Among 12 films that contain nitrogen, we look for an ionisation energy of 4.1 eV within 0.1 eV. Candidates are run one after another with PBE in GPAW. For each candidate, the band gap from earlier calculations is as follows.

| candidate | crystal structure | film | band gap (eV) |
|---|---|---|---|
| BN(10-10) | wurtzite | 15.5 Å | 3.84 |
| YN(001) | rock salt | 9.8 Å | 0.30 |
| SrMg2N2(11-20) | P-3m1 | 3.6 Å | 0.51 |
| NaGeN(11-20) | P6_3mc | 7.8 Å | 0.78 |
| Sc2AlInN4(11-20) | P3m1 | 6.9 Å | 1.54 |
| NbNO(110) | I4_1md | 7.0 Å | 1.81 |
| ZnGeN2(010) | Pna2_1 | 13.0 Å | 1.54 |
| Sc3InN4(010) | C2/m | 6.5 Å | 1.00 |
| AlGa2N3(010) | Imm2 | 9.5 Å | 1.99 |
| Cs2TeC2SN2(100) | – | 8 Å, Te at the surface | 3.54 |
| CaCN2(11-20) | R-3m | 9.3 Å | 2.77 |
| AlBPN(11-20) | P3m1 | 6.3 Å | 1.91 |

Guiding the search is a trend seen earlier in films that contain nitrogen, whose members with a larger band gap mostly show a higher ionisation energy.

Starting from CaCN2(11-20), the calculated ionisation energy is 4.3 eV. Above target, so we choose a smaller band gap. AlGa2N3(010) (1.99 eV) gives 5.9 eV. This run on AlGa2N3(010) went the wrong way, showing that band gap is not the only factor. We continue the search. With the result too high, we turn to YN(001), which has a smaller band gap (0.30 eV). Result: 3.2 eV. A linear estimate based on the last two results gives a band gap of about 0.86 eV. Of the remaining crystals, NaGeN(11-20) is closest at 0.78 eV, and its result is 3.0 eV. The rule of thumb fails for NaGeN(11-20), whose result moved away from the target. Band gap is not everything, so we keep going. With the result too low, we turn to NbNO(110), which has a larger band gap (1.81 eV). Result: 6.3 eV. The linear estimate from the last two results is a band gap of about 1.12 eV. Sc3InN4(010), with 1.00 eV, is nearest among those left and gives 4.2 eV. Here the search ends, since this is the crystal that was looked for.